# The share of Al replaced by In at which Al2Ga2Sb3As (R3m) reaches the wanted mean nearest-neighbour distance

I looked for the share of Al replaced by In at which Al2Ga2Sb3As (R3m) has a mean nearest-neighbour distance of 2.5820 Å, within 0.0020 Å. The runs used PBEsol in the unnamed code. Keep in mind that the settings are limited to 0, 16.7, 66.7, 83.3 and 100 %.

The starting point was 83.3 %, which gave 2.6104 Å.

The value was too high. With one point I didn't know the direction, so I tried 16.7 %. That gave 2.5809 Å.

This lies within the tolerance of the target. The search took two runs.

Interpolating between runs, exactly 2.5820 Å would be reached at about 19.2 %.